## Matching a specified Debye temperature among crystals that contain lithium

The question is which of 12 crystals that contain lithium has a Debye temperature equal to 169.3 K to within 5.0 K. Candidates are calculated one after another with PBE+D3(BJ), using CP2K.

Table: volume per atom of each candidate, taken from earlier calculations.

| candidate | volume per atom (Å³) |
|---|---|
| KLi3I4 (Pm-3m) | 31.1 |
| Li3SI (R3) | 20.1 |
| LiPb (CsCl type) | 21.6 |
| Li3Ag (I4/mmm) | 15.4 |
| LiAgTe (half-Heusler) | 23.0 |
| Ca2LiTl (Heusler) | 27.5 |
| LiAgSe (half-Heusler) | 19.3 |
| LiInTe2 (I-42d) | 32.0 |
| Li3Ag (P6_3/mmc) | 15.6 |
| LiCl (rock salt) | 15.9 |
| Ca2LiIn (Heusler) | 27.6 |
| LiIn2CuTe4 (I-4) | 31.1 |

In earlier results for crystals that contain lithium, crystals with a larger volume per atom mostly had a lower Debye temperature, and this is used to direct the search.

1. Candidate 1: Li3Ag (P6_3/mmc). Calculated Debye temperature: 285.3 K.
2. To lower the result, LiAgTe is chosen, whose volume per atom is larger (23.0 Å³). Its value is 177.6 K.
3. The value is too high. Ca2LiTl, with its larger volume per atom of 27.5 Å³, is calculated next and yields 243.0 K.
4. The value for Ca2LiTl deviates from the trend expected from its volume per atom. Factors other than volume per atom evidently contribute. The search goes on. Since the value exceeds the target, the search moves to a larger volume per atom. LiInTe2, at 32.0 Å³, gives 167.8 K.

This is the crystal that was looked for. No further candidates are examined.